# Finding a crystal with the right shear modulus among crystals of space group R-3m

We have 10 crystals of space group R-3m, and we want the one whose shear modulus comes to 130.7 GPa, give or take 5.0 GPa. Each candidate gets its own PET-OMat-S calculation in UPET 0.3.1.

Here is the mean nearest-neighbour distance for each candidate, known from earlier calculations:

```
candidate,mean nearest-neighbour distance (Å)
Sc2Ga2InN5,2.22
MnMo3,2.66
Al3Co2Ni2,2.46
TlBiTe2,3.25
Pt4GeSe5,2.65
Ti4MoN5,2.12
Ca10As5Br4Cl,2.98
ZrSi5N8,1.85
LaMg2Pt9,2.75
ZnPbTe2,3.01
```

Earlier results give a useful rule for crystals of space group R-3m: where the mean nearest-neighbour distance is larger, the shear modulus is mostly lower. We let this guide the choice. We start with Sc2Ga2InN5, and its shear modulus comes out as 98.9 GPa. This is below the target. The next crystal is ZrSi5N8, whose mean nearest-neighbour distance of 1.85 Å is smaller. It gives 184.7 GPa. Linearly, the last two results point to a mean nearest-neighbour distance near 2.08 Å. The closest candidate still open is Ti4MoN5 at 2.12 Å, which gives 133.0 GPa. So this crystal is the one we wanted, and we are done.